Looking through crystals that contain tungsten for a wanted formation energy

Which of 13 crystals that contain tungsten has a formation energy of -0.303 eV/atom, within 0.030 eV/atom? The formation energy is calculated with PET-OMAD-S+D3(BJ) in UPET, one candidate at a time.

From previous calculations, the volume per atom of each candidate is as follows.

| candidate | structure | volume per atom (Å³) |
|---|---|---|
| W2SeS3 | Pmm2 | 17.142 |
| WMo2Se4S2 | Cm | 17.894 |
| WMoTeSe2S | Pm | 19.377 |
| WSeS | C2/m | 17.779 |
| Cu2WS4 | I-42m | 19.256 |
| WTeSe | P6_3mc | 20.737 |
| WMoSe4 | Pmma | 18.740 |
| WMoS4 | Pmma | 16.398 |
| W4Te3Se5 | Cm | 20.398 |
| WMoSe2S2 | P3m1 | 17.535 |
| W2Mo2SeS7 | Pm | 16.710 |
| W4Te3Se5 | P3m1 | 20.305 |
| WMoTe2SeS | Pmn2_1 | 20.258 |

In earlier results for crystals that contain tungsten, a higher formation energy was mostly found together with a larger volume per atom. This steers the choice.

First candidate: W4Te3Se5 (P3m1), formation energy -0.355 eV/atom.

Since the last result is too low, tried WTeSe (a larger volume per atom, 20.737 Å³) and got -0.288 eV/atom.

This crystal meets the target of -0.303 eV/atom. Search ended after two runs.